The search is for one of 10 crystals of space group Pmmm with a bulk modulus of 145 GPa, give or take 4 GPa. Each candidate is calculated in turn with PET-OMat-S in UPET 0.3.1.

Previous calculations provide a starting point: the volume per atom of each candidate, shown here.

```
candidate   volume per atom (Å³)
CoNiMo2                     13.0
Ti2GaRh                     15.3
Fe3Pd4Pt                    14.3
Al2Ni3Pt3                   13.2
Fe3CoNi8                    11.0
CdSnS2                      22.9
Ba2LaNi3O7                  14.3
HfTiNb2O8                   12.1
TaVO4                       11.6
MnZnPd2                     14.8
```

Among crystals of space group Pmmm, a larger volume per atom has mostly gone together with a lower bulk modulus in earlier results. That helps decide which candidate to try. CdSnS2 goes first, and its bulk modulus comes out at 61 GPa. The value lies below the target. A crystal with a smaller volume per atom should help, so MnZnPd2 (14.8 Å³) is next, giving 133 GPa. A linear estimate from the last two results points to a volume per atom near 13.5 Å³. Of those still untested, Al2Ni3Pt3 is closest at 13.2 Å³, and it comes out at 199 GPa. That is too high, so the next pick has a larger volume per atom: Fe3Pd4Pt, at 14.3 Å³. It gives 142 GPa. This crystal fits the target of 145 GPa, and the search ends here.